MoP (WC type): matching a target density by varying the strain along [11-20] under uniaxial stress

The task was to set the strain along [11-20] under uniaxial stress so that MoP (WC type) had a density of 7.658 g/cm³, within 0.006 g/cm³. Calculations with LDA in VASP 6.6.1 answered it. The answer had to come from runs at -3, -2, -1 and 0 %. Those were the only settings allowed.

The search began at 0 %, which gave 7.540 g/cm³. Stretching a crystal usually lowers its density. The value so far was too low, so this fixed the side to search. We ran −2 % and obtained 7.617 g/cm³.

We drew a straight line through the last two results. It hit the target near −3.1 %. We ran the closest setting, −3 %, and got 7.657 g/cm³. The run at −3 % gave 7.657 g/cm³ and met the target. We stopped after three runs.